The question for RbNaLi2O2 (Pmn2_1) is at which strain along [001] under uniaxial stress its band gap reaches 1.73 eV, within 0.01 eV. We answer it with PBE+D4 calculations in CP2K. Before these calculations, the structures had already been relaxed with PBEsol. The setup allows runs at -1.2, 0, +1.2 and +2.4 % only, and nothing in between.

A first run at +2.4 % yields 1.64 eV. The first run already used the setting at the end of the range, and its value came out too low. Only settings on one side remain, so the next run used +1.2 %, which gave 1.67 eV. A straight line through the last two runs reaches the target at about −1.2 %. The nearest setting available is −1.2 %, and it gives 1.72 eV. That meets the target of 1.73 eV within the tolerance, which ends the search after three runs.